This search covers 8 crystals of space group C2/m that contain carbon. We seek an electronic permittivity of 5.7 within 0.1. Each candidate is calculated in turn with PBE in VASP.

The band gap of the candidates, from earlier calculations, is listed below.

| candidate | band gap (eV) |
|---|---|
| NaLiCO3 | 4.2 |
| AlAuC2N4 | 2.1 |
| Rb4PdPtC4 | 1.3 |
| Li2CO3 | 4.5 |
| Si3CO8 | 3.2 |
| NaLi3C2O6 | 4.0 |
| Sr2P2CCl2 | 1.6 |
| Na2CO3 | 3.9 |

This trend holds for crystals of space group C2/m that contain carbon in earlier results: a larger band gap mostly means a lower electronic permittivity. It guides the next choice. A first calculation, for Li2CO3, gives 2.6. Since the value is too low, we try Sr2P2CCl2. Its band gap of 1.6 eV is smaller. The result is 4.7. Below the target, the search moves to a smaller band gap and takes Rb4PdPtC4 (1.3 eV). This gives 5.7. This is the crystal sought. In total, three runs were made.